Among 10 crystals of three elements, we seek one whose effective hole mass is 0.4 mₑ, to within 0.1 mₑ. Runs in the unnamed code with PBE give the effective hole mass candidate by candidate.

From earlier calculations, the candidates have the following band gaps:

```
candidate          band gap (eV)
K3Na2Br5 (I4/mmm)           4.00
Al3BiO6 (R3)                2.73
MgGeP2 (Pna2_1)             1.37
K3MoI6 (Fm-3m)              1.40
Mg6ZnSe7 (R-3m)             1.01
Zr3HfS8 (I-42m)             0.96
Mg6ZnS7 (R-3m)              1.86
ZnCdTe2 (P-4m2)             0.72
ScGa2N3 (P6_3mc)            2.08
Si4SnC5 (P3m1)              0.65
```

Earlier results on crystals of three elements guide the selection. Where the band gap is larger, the effective hole mass is mostly larger as well. We start with ZnCdTe2. Its effective hole mass comes out as 0.2 mₑ. The value is too low. Next comes Zr3HfS8, with a larger band gap of 0.96 eV, and it gives 0.5 mₑ. This crystal is the one the search looks for, and the search ends after two runs.